Among 13 films that contain nitrogen, which one reaches an electron affinity of 3.5 eV within 0.1 eV? HSE06 calculations in VASP test one candidate at a time. The crystal structures were relaxed with LDA beforehand. Each candidate's band gap, as found in earlier calculations, appears in the table below.

| candidate | crystal structure | film | band gap (eV) |
|---|---|---|---|
| AlGaPN(11-20) | P3m1 | 8.6 Å | 2.076 |
| CuAsN2(110) | I-42d | 9.6 Å | 0.520 |
| Sc2AlN3(001) | Cmcm | 8.7 Å | 1.804 |
| InN(10-10) | wurtzite | 9.1 Å | 1.039 |
| Sc2InN3(11-20) | P3m1 | 6.9 Å | 2.291 |
| Os2P2NCl(010) | Pc | 5.6 Å | 0.757 |
| InAlN2(110) | I-42d | 6.6 Å | 2.159 |
| LuYN2(110) | P4/mmm | 7.1 Å | 1.228 |
| YScAlN3(11-20) | P3m1 | 9.5 Å | 1.984 |
| ScInN2(110) | P4/mmm | 4.5 Å | 0.820 |
| Al2PN(11-20) | P3m1 | 5.2 Å | 2.364 |
| ScAlN2(110) | P4/mmm | 8.5 Å | 2.551 |
| KNO3(010) | Pnma | 5.3 Å | 5.518 |

For films that contain nitrogen, earlier results link a larger band gap to a smaller electron affinity in most cases. The choice of the next candidate follows this trend.

The first candidate is KNO3(010), with an electron affinity of 1.9 eV. Since the value lies below the target, Al2PN(11-20) is chosen next for its smaller band gap of 2.364 eV. It yields 3.5 eV. The result lies within the tolerance, so this crystal is the one sought. The search took two runs.